**Searching crystals of space group I4/mcm for a target maximum zone-centre phonon frequency without LO shift**

We seek, among 9 crystals of space group I4/mcm, a crystal whose maximum zone-centre phonon frequency without LO shift equals 344.79 cm⁻¹ to within 7.00 cm⁻¹, calculating the maximum zone-centre phonon frequency without LO shift of each candidate in turn with the unnamed plane-wave code using r2SCAN.

The volume per atom of each candidate is known from earlier calculations and is listed in the following table.

| candidate | volume per atom (Å³) |
|---|---|
| RbInTe2 | 37.399 |
| Th2Ge | 27.980 |
| Ta2Si | 16.009 |
| KInS2 | 25.628 |
| Th2Ag | 28.038 |
| RuSn2 | 19.573 |
| Al2Cu | 14.393 |
| CoSn2 | 18.012 |
| Zr2Ni | 18.296 |

Among crystals of space group I4/mcm, earlier results indicate that a larger volume per atom mostly goes together with a lower maximum zone-centre phonon frequency without LO shift, which served as a guide in selecting the next candidate.

The search starts with RbInTe2, for which the calculation gives 185.48 cm⁻¹.

Since the target is undershot, the next candidate is KInS2, whose volume per atom is smaller at 25.628 Å³, and it returns 341.60 cm⁻¹.

The crystal thus satisfies the requirement, and the search concluded after two runs.